## Searching crystals of space group C2/m for a given volume per atom

This section searches 10 crystals of space group C2/m for a volume per atom of 11.2 Å³, with a tolerance of 1.0 Å³. The calculations use PBEsol in VASP and proceed candidate by candidate.

We know the mean atomic mass of all candidates beforehand. It is given in the table.

| candidate | mean atomic mass (u) |
|---|---|
| NaI | 75 |
| InSe | 97 |
| Ti2GeN4 | 32 |
| LiCl | 21 |
| Tl2SnS4 | 94 |
| NbSb2 | 112 |
| Cs | 133 |
| LiHF2 | 11 |
| Mg2C3 | 17 |
| Ba4ZrHf3O12 | 68 |

Among crystals of space group C2/m, a higher mean atomic mass has mostly gone with a larger volume per atom in earlier results. The search uses this to choose among the candidates.

The search starts with Cs. The result is 115.6 Å³. The value lies above the target. A lower mean atomic mass is called for, and LiHF2, at 11 u, gives 8.4 Å³. By a linear estimate from the last two results, the target corresponds to a mean atomic mass near 14 u. The closest remaining candidate is Mg2C3 (17 u), which yields 10.8 Å³. With this result the target is met within the tolerance. This crystal is the answer, and the search took three runs.